Target: a density of 5.4 g/cm³ for Si3Sn (R3m), within 0.3 g/cm³. Setting to vary: share of Si replaced by Pb. Each value is calculated with PBE in VASP. Only 0, 16.7, 50, 83.3 and 100 % can be used as settings.

Starting at 83.3 % gives 7.0 g/cm³.

This is too high. One run does not show which way to go. So a second run is made at 50 %. It gives 6.0 g/cm³.

The last two runs define a straight line. It meets the target at roughly 30 %. At 16.7 %, the nearest setting, we get 4.6 g/cm³.

Result: no setting works. 16.7 % and 50 % sit next to each other and bracket 5.4 g/cm³. Neither is close enough. The nearest is 50 % at 6.0 g/cm³. Interpolating linearly between them gives about 36 %.